# The lattice parameter a of HfTi4N5 (Immm) and the pressure that delivers it

The aim here is to find the pressure at which HfTi4N5 (Immm) has a lattice parameter a of 3.0261 Å, give or take 0.0010 Å, using calculations with optB88-vdW in CP2K. Only certain settings are open to the calculations here, namely 0, 2, 4 and 8 GPa.

At 0 GPa, the starting point, the result is 3.0559 Å. At this point the value is too high. It is well established that pressure usually shortens the lattice parameters, so 4 GPa is the sensible next step. It gives 3.0408 Å. Drawing a straight line through the two most recent results puts the target near 7.9 GPa. We run at 8 GPa, the closest setting on offer, and get 3.0266 Å. That lies within the tolerance, and no further runs are needed.